The search covers 8 films that contain caesium for an ionisation energy of 4.409 eV, within 0.100 eV. Each candidate is run separately with PBEsol in VASP.

Earlier calculations give the band gap of each candidate:

```
candidate        crystal structure   film  band gap (eV)
CsAuO(100)                    Cmcm  5.8 Å          1.452
CsBr(110)                CsCl type  6.0 Å          4.005
Cs2NaBr3(11-20)              P-3m1  9.5 Å          3.862
Cs3I2Br(100)                  Cmmm  9.4 Å          3.275
CsTlICl(110)                  P4mm  6.8 Å          3.251
CsCNO(100)                    Pnma  7.8 Å          4.410
CsRbSe(100)                 P4/nmm  5.7 Å          1.627
Cs3HF2(001)                   Immm  6.4 Å          2.799
```

Earlier results for films that contain caesium show that a larger band gap mostly goes with a higher ionisation energy, which guides the choice.

Cs3HF2(001) comes first. Its ionisation energy is 3.582 eV. To go up, the next choice is Cs2NaBr3(11-20), whose band gap of 3.862 eV is larger. It gives 5.532 eV. The linear estimate from the last two results is a band gap of about 3.250 eV. The closest remaining candidate is CsTlICl(110), at 3.251 eV: 4.889 eV. Outcome: none. By the search rule and the results so far, the band gap should lie between 2.799 eV and 3.251 eV. No remaining candidate has a band gap in that interval. The nearest value came from CsTlICl(110) (4.889 eV).